## Searching among bismuth-doped crystals for a given change in volume per atom

Task: among 9 bismuth-doped crystals, find one with a change in volume per atom of 3.16 % ± 0.10 %. Each candidate is calculated separately with LDA in SIESTA.

For every candidate, the distance to the site's neighbours is already available from previous calculations and is listed below.

| candidate | crystal structure | defect | mean distance to neighbours (Å) |
|---|---|---|---|
| W3MoTe4Se4 | Pmm2 | Bi-doped, cell of 24 atoms | 2.86 |
| SnO2 | Cmmm | Bi-doped, +1% biaxial strain in the (110) plane, cell of 24 atoms | 2.19 |
| Cd3Te2Se | P3m1 | Bi-doped, cell of 36 atoms | 2.80 |
| GeSb2Te4 | R3m | Bi-doped, cell of 28 atoms | 3.01 |
| AlAgTe2 | R-3m | Bi-doped, cell of 28 atoms | 2.91 |
| Cd3TeSeS | P3m1 | Bi-doped, −1.5% biaxial strain in the (0001) plane, cell of 24 atoms | 2.79 |
| Li2HfPbSe4 | Pmm2 | Bi-doped, cell of 32 atoms | 2.79 |
| MgZn2CdS4 | Amm2 | Bi-doped, cell of 32 atoms | 2.77 |
| HfSnO4 | Pmn2_1 | Bi-doped, cell of 24 atoms | 2.21 |

In earlier results for bismuth-doped crystals, distances to the site's neighbours and changes in volume per atom mostly move in opposite directions: a larger distance to the site's neighbours, a smaller change in volume per atom. The selection follows this trend.

We start with Bi-doped W3MoTe4Se4 and obtain 0.42 %. The value falls short of the target, so the next candidate has a smaller distance to the site's neighbours. Bi-doped HfSnO4, at 2.21 Å, gives 3.22 %. This crystal is the one sought, and the search ends here.